### Finding the biaxial strain in the (001) plane that gives AlPO4 (I-4) a target minimum optical phonon frequency

Goal: a minimum optical phonon frequency of 119.3 cm⁻¹ for AlPO4 (I-4), within 0.9 cm⁻¹, by varying the biaxial strain in the (001) plane. All runs use PBEsol in the unnamed plane-wave code. Each run must use one of the following settings: -2.25, -1.5, -0.75 and 0 %.

A first run at −2.25 % yields 129.4 cm⁻¹. The first run was made at an end of the range, and its value exceeds the target. This leaves settings on one side only, and −1.5 %, run next, gives 125.3 cm⁻¹. A straight line through the last two runs reaches the target at about −0.40 %. The nearest available setting, −0.75 %, gives 121.1 cm⁻¹. Not far enough yet. The run at 0 %, further in the same direction, gives 116.6 cm⁻¹. Neither of the neighbouring settings −0.75 % and 0 % gives a result within the tolerance, although 119.3 cm⁻¹ lies between their results. The nearer result is that of −0.75 %, 121.1 cm⁻¹. The target would be reached at about −0.45 % on a straight line between them.